Locating the shear strain between [010] and [100] at which AlGaInSb3 (Imm2) reaches a target minimum direct gap

For AlGaInSb3 (Imm2), we search for the shear strain between [010] and [100] that brings the minimum direct gap to 0.51 eV within 0.01 eV. Each run is an r2SCAN calculation in VASP. We took the structures as relaxed with PBEsol and did not relax them again. Only the settings 0, +1.5, +3 and +4.5 % can be computed, and the search is restricted to these values.

The first run, at 0 %, gives 0.63 eV. Because the first run already sat at the end of the range and came out too high, every remaining setting lies on one side of it. We therefore continued with +1.5 % and obtained 0.59 eV. Following a straight line through the last two runs leads to roughly +4.5 %. The closest available setting, +4.5 %, yields 0.51 eV. This meets the target of 0.51 eV within the tolerance, so no further runs are needed.